At which biaxial strain in the (100) plane does the volume per atom of AuSi2N3 (Cmc2_1) reach 11.488 Å³, within 0.030 Å³? We answer this with PET-OMat-S+D3(BJ) calculations in UPET 0.3.1. Runs can be carried out at -1.2, 0, +1.2 and +2.4 % but not in between or beyond these settings.

Our first run is at 0 % and gives 11.124 Å³.

So far the value is too low. Since stretching a crystal usually gives it more volume, the next run moves to the side that this points to, with +1.2 %, and gives 11.297 Å³.

A linear estimate through the two most recent results points to about +2.5 %. At +2.4 %, the nearest setting available, we get 11.476 Å³.

This meets the tolerance, and the search ends here, having taken three runs in total.